Among 15 crystals of space group Cm that contain sulfur, we look for one with a band gap of 3.10 eV within 0.08 eV, calculating candidates one at a time with HSE06@PBE in GPAW. The structures had been relaxed with r2SCAN before these calculations. Each candidate's mean atomic mass, already known, is listed in the table.

<table>
<tr><th>candidate</th><th>mean atomic mass (u)</th></tr>
<tr><td>Mg3CdSe2S2</td><td>50.92</td></tr>
<tr><td>AlGaIn2S5O</td><td>50.26</td></tr>
<tr><td>Cd4TeS3</td><td>84.18</td></tr>
<tr><td>Al3GaS6</td><td>34.30</td></tr>
<tr><td>MgCd2HgS4</td><td>72.24</td></tr>
<tr><td>Zn4TeSe2S</td><td>72.39</td></tr>
<tr><td>Mg4Te3S</td><td>64.01</td></tr>
<tr><td>Zn6Se5S</td><td>68.27</td></tr>
<tr><td>Mg6Se5S</td><td>47.73</td></tr>
<tr><td>Cd2HgSeS2</td><td>94.75</td></tr>
<tr><td>MgZnCd2S4</td><td>55.34</td></tr>
<tr><td>La4SeS3O4</td><td>66.23</td></tr>
<tr><td>Tl3AsSe2S</td><td>125.44</td></tr>
<tr><td>Cd4TeSe2S</td><td>95.91</td></tr>
<tr><td>Zn4TeS3</td><td>60.66</td></tr>
</table>

Previous results for crystals of space group Cm that contain sulfur link a higher mean atomic mass mostly to a smaller band gap, and the choice is based on this.

We start with La4SeS3O4, whose band gap comes out as 2.11 eV.

Too low. The next candidate has a lower mean atomic mass: Mg6Se5S, at 47.73 u, gives 3.63 eV.

The straight line through the last two results reaches the target near a mean atomic mass of 54.18 u. The nearest candidate left is MgZnCd2S4 (55.34 u), with 2.63 eV.

A straight line through the last two points gives a mean atomic mass of about 51.76 u. We take Mg3CdSe2S2, whose mean atomic mass of 50.92 u is nearest among those left, and obtain 3.16 eV.

It is thus the crystal sought, identified after four runs.